Which of 13 crystals of space group Cm that contain sulfur has a band gap of 0.7 eV, within 0.1 eV? The band gap is calculated with PBEsol+D3(BJ) in GPAW 26.7.0, one candidate at a time. Structural relaxation was done first, with r2SCAN+D3(BJ), and the calculations here were run on the resulting structures. Each candidate's mean atomic mass is known beforehand:

| candidate | mean atomic mass (u) |
|---|---|
| GaIn5Se4S2 | 85 |
| Hg3BiSbS2Cl8 | 85 |
| GaAuSeS | 94 |
| Ga4Te2SeS | 81 |
| GaIn3S4 | 68 |
| SnSeS | 77 |
| Ga4In2SeS5 | 62 |
| Ga2In2Te2SeS | 92 |
| Ga4Se3S | 68 |
| Sn2Te3S | 109 |
| GaIn3Te2SeS | 98 |
| In8Te2Se3S3 | 94 |
| AlGa4InSe3S3 | 63 |

In previous results for crystals of space group Cm that contain sulfur, the band gap is mostly smaller when the mean atomic mass is higher. That trend guides which candidate to try.

Candidate 1 is In8Te2Se3S3. The calculation gives 0.4 eV. Too low, so a lower mean atomic mass is wanted next. GaIn5Se4S2, with 85 u, gives 0.5 eV. Since the value lies below the target, we take Ga4Te2SeS, whose mean atomic mass is lower at 81 u. Its result is 0.5 eV. The result is too low. We move to a crystal with a lower mean atomic mass, GaIn3S4 (68 u), which gives 0.8 eV. This crystal is the one that was looked for, so the search stops here.